### Selecting from crystals of space group P4/mmm by shear modulus

The question is which of 13 crystals of space group P4/mmm has a shear modulus of 106.26 GPa, within 4.00 GPa. The shear modulus is calculated with MACE-MPA-0 in MACE, one candidate at a time.

Earlier calculations supply the volume per atom of the candidates, which the table below collects.

```
candidate  volume per atom (Å³)
ZrTaSiC                   15.11
Al5CoRu4                  13.25
TiVGe2                    16.20
SiSnSb2                   24.15
GaInN2                    11.53
La2MgGeO6                 11.93
CdPbS2                    24.06
EuHfSO2                   17.31
RbK2AuO                   30.93
NiPdSi4                   14.98
Ru2SiGe                   13.21
Fe3Co4Ni5                 11.23
BaSnSeO2                  20.57
```

Among crystals of space group P4/mmm, a larger volume per atom has mostly come with a lower shear modulus in earlier results, which guides the selection.

1. The calculation for TiVGe2, taken first, yields 47.23 GPa.
2. Since the result is too low, GaInN2 is taken next, with its smaller volume per atom of 11.53 Å³. It gives 105.55 GPa.

At 105.55 GPa, GaInN2 meets the target, after two runs in all.